The aim is to find the share of Ga replaced by In at which Ga3As2P (Imm2) has a lattice parameter c of 6.1049 Å, within 0.0200 Å. The lattice parameter c is calculated with PBE in the unnamed plane-wave code. For this search, runs are limited to 0, 33.3, 66.7 and 100 %.

Run 1 is made at 33.3 %. Result: 5.8214 Å. Too low. A second run at 100 % is needed to see which way the value moves. It gives 6.1062 Å. With this result inside the tolerance of the target, the search is complete.